We searched for the biaxial strain in the (100) plane that brings the volume per atom of Hf2Ge (I4/mcm) to 19.5 Å³ within 0.1 Å³, using PET-MAD-S 1.6 in UPET. No setting other than -1.5, 0, +1.5 and +3 % can be run.

At 0 %, the starting value is 19.1 Å³. With the value too low and given that stretching a crystal usually gives it more volume, the search continues at +3 %: 19.9 Å³. A straight line through the last two runs reaches the target near +1.5 %. The nearest available setting, +1.5 %, gives 19.5 Å³. That meets the target: +1.5 % gives 19.5 Å³, after three runs.